## Searching crystals that contain iron for a given net spin moment per atom

Using PBE in SIESTA 5.4.2, I calculate the net spin moment per atom of 12 crystals that contain iron one by one until one comes to 1.873 μB, within 0.060 μB. For the structures themselves I relied on a prior relaxation with LDA.

From earlier calculations I already know the density of states near the Fermi level of every candidate:

```
candidate,structure,DOS within 0.2 eV of the Fermi level (states/eV per atom)
Fe2CoNi,Pmmm,1.16
Mn2FeCo,Pmmm,1.19
LiFeS2,P-3m1,0.83
FeCoC2O6,R-3,0.74
Ba2TaFeO6,P4/mmm,0.25
La2Fe3AuSi4,P-4m2,0.71
Fe3CoNiPt,P4mm,0.93
Li2InFeO4,I-4m2,0.49
Fe3CoNiPd,P4mm,0.95
FeNi3,Cu3Au type,0.69
FeCoNiPt,P4mm,1.02
Cr3Fe2,C2/m,0.94
```

Among crystals that contain iron, earlier results show that a higher density of states near the Fermi level mostly comes with a larger net spin moment per atom. So I use the density of states near the Fermi level to decide which candidate to try.

Starting with Ba2TaFeO6, I find 0.393 μB. The result is below the target. I therefore choose Fe3CoNiPt, with a higher density of states near the Fermi level of 0.93 states/eV per atom, and get 1.846 μB. The result for Fe3CoNiPt is 1.846 μB, which meets the target. I stop here after two runs.